Which of the 9 crystals of 5 elements has a volume per atom within 0.6 Å³ of 13.9 Å³? I calculated the candidates in turn with r2SCAN, using the unnamed code.

Each candidate's mean atomic mass, which was available beforehand, is given below.

```
candidate      structure  mean atomic mass (u)
ZrHf2Ti4SnO16         C2                 42.27
BaLiLuTeO6         F-43m                 54.28
LaYSiGeO7             P1                 40.05
KSrLaTeO6          F-43m                 48.92
AlGaCu2Te2Se2         C2                 79.62
BaSrZrHfO6          Pmmm                 59.07
LuScAlGaO6            R3                 41.26
Ag2HgSnTe3S           Cc                118.74
Ga3SbAsPN2            Cm                 58.10
```

Earlier results for crystals of 5 elements show that those with a higher mean atomic mass mostly also have a larger volume per atom, and this is used to guide the choice of candidates.

1. For the first candidate, LuScAlGaO6, the volume per atom comes out as 10.5 Å³.
2. That is too low, so the next candidate should have a higher mean atomic mass: BaLiLuTeO6, at 54.28 u. It gave 12.2 Å³.
3. A linear estimate from the last two results points to a mean atomic mass near 67.30 u. The closest remaining candidate is BaSrZrHfO6, at 59.07 u, which gives 14.4 Å³.

This crystal is therefore the one that was sought.